### Search over share of Y replaced by Lu for a target density of states near the Fermi level in YCd (CsCl type)

The share of Y replaced by Lu is sought at which YCd (CsCl type) has a density of states near the Fermi level of 0.64 states/eV per atom (tolerance 0.01 states/eV per atom). Runs are done with r2SCAN in VASP. The search is confined to 0, 33.3, 66.7 and 100 %, since runs are possible at these settings only.

Run 1 at 0 %: 0.80 states/eV per atom.
With 66.7 %, the next run gives 0.68 states/eV per atom. This follows from the first run, which used the outermost setting and returned a value that was too high, so only one side of the range was left to search.
A straight line through the last two runs reaches the target at about 89 %. The nearest available setting, 100 %, gives 0.64 states/eV per atom.
This is within tolerance of the target, and the search ends.